Which of 10 crystals that contain sulfur has an effective hole mass of 0.462 mₑ, within 0.010 mₑ? The effective hole mass is calculated with LDA (VWN) in FLEUR, one candidate at a time. Before these calculations, all structures had been relaxed with PBEsol.

Earlier calculations supply the following values of minimum direct gap:

```
candidate        minimum direct gap (eV)
ZnBeS2 (P3m1)                        3.1
BaAgSF (P4/nmm)                      1.4
La2SO2 (P-3m1)                       3.1
MgCd2S3 (P3m1)                       1.4
Zn5HgS6 (P3m1)                       0.8
Mg3Se2S (P3m1)                       2.4
ZnCdSeS (Pmm2)                       0.8
SrS (rock salt)                      2.7
CdPbSeS (R3m)                        0.8
CsBiS2 (R-3m)                        1.5
```

For crystals that contain sulfur, earlier results link a larger minimum direct gap to a larger effective hole mass in most cases, which guides the choice of candidate.

The first candidate is Mg3Se2S, with an effective hole mass of 0.560 mₑ. This is more than the target, which points toward a smaller minimum direct gap. CsBiS2, with 1.5 eV, gives 0.717 mₑ. The step to CsBiS2 went away from the target despite the rule of thumb. Since the minimum direct gap is not all that counts, the search goes on. Since the value is too high, we try Zn5HgS6, which has a smaller minimum direct gap (0.8 eV). It gives 0.464 mₑ. The search therefore ends here with the crystal sought.